Determination of the pressure that gives SmTi2AlN (P4/mmm) a prescribed mean nearest-neighbour distance

This entry determines the pressure at which SmTi2AlN (P4/mmm) attains a mean nearest-neighbour distance of 2.3570 Å, within a tolerance of 0.0010 Å. The calculations use SevenNet-0 and were run in SevenNet 0.13.0. Only the settings 0, 1.5, 3 and 4.5 GPa are accessible to calculation.

The first run, at 1.5 GPa, gives 2.3482 Å. The value obtained so far is too low. Since pressure usually brings the atoms closer together, the next run is made at 0 GPa, which gives 2.3577 Å. This result agrees with the target of 2.3570 Å within the tolerance, and the search ends after two runs. Interpolated between the runs, the exact target of 2.3570 Å lies at approximately 0.11 GPa.